**Biaxial strain in the (0001) plane as a handle on the density of ScAlBi2O6 (R3)**

The question here is which biaxial strain in the (0001) plane brings the density of ScAlBi2O6 (R3) to 7.58 g/cm³, with a tolerance of 0.02 g/cm³. The runs were done with SevenNet-l3i5 in SevenNet 0.13.0. Only the settings 0, +1, +2 and +3 % are available for runs.

The first run, at +3 %, gives 7.34 g/cm³. Our value is too low. It is known that stretching a crystal usually lowers its density. Following that, we try +1 % and obtain 7.58 g/cm³. This is within the tolerance, so the search ends here.